At which biaxial strain in the (11-20) plane does the in-plane stress of SiSn (P3m1) reach −2.056 GPa, within 0.200 GPa? Calculations with PBEsol in VASP answer this. Only the settings -2, -1, +1 and +2 % are available for runs.

At +1 %, the first run yields 1.083 GPa. Here the value is too high, and more stretching needs more tensile stress. This points to −1 % as the next setting, which yields −1.036 GPa.

A straight line through the last two runs reaches the target at about −2.0 %. The nearest available setting is −2 %, which gives −2.128 GPa. Since this falls within the tolerance, the search is complete after three runs.